Matching a target transverse speed of sound within a set of crystals that contain lithium

We search 11 crystals that contain lithium for a transverse speed of sound of 2.42 km/s, within 0.02 km/s, and calculate the transverse speed of sound for one candidate at a time with PBE in SIESTA.

From earlier calculations, I already know the volume per atom of every candidate:

| candidate | structure | volume per atom (Å³) |
|---|---|---|
| Li4IBr3 | Pm-3m | 22.559 |
| Li2La | P6/mmm | 26.847 |
| LiNbO3 | R3c | 10.976 |
| Li4I3Br | Pm-3m | 25.679 |
| Li2IBr | P4/mmm | 24.181 |
| Li3Cu2Cl5 | C2/m | 19.972 |
| LiAgO | P4/mmm | 12.529 |
| LiInSe2 | R-3m | 22.421 |
| Li3In | Fm-3m | 18.477 |
| LiMg2Pt | Heusler | 16.712 |
| RbLiS | P6_3/mmc | 25.821 |

Earlier results for crystals that contain lithium show that those with a larger volume per atom mostly have a lower transverse speed of sound. I use this to guide the choice.

Our first calculation treats LiInSe2 and gives a transverse speed of sound of 2.37 km/s. This is below the target, so we pick a crystal with a smaller volume per atom next: Li3Cu2Cl5, with a volume per atom of 19.972 Å³. It gives 1.64 km/s. With Li3Cu2Cl5, the result moves the wrong way, contrary to the rule of thumb. This shows that more than the volume per atom matters, so we keep searching. Since the last value is too low, the next candidate is LiNbO3, with a smaller volume per atom of 10.976 Å³. We obtain 3.02 km/s. We fit a straight line to the last two results and obtain a volume per atom of about 14.887 Å³ for the target. The closest remaining candidate, LiMg2Pt with 16.712 Å³, gives 2.41 km/s. This matches 2.42 km/s within the tolerance, so the search ends here after four runs.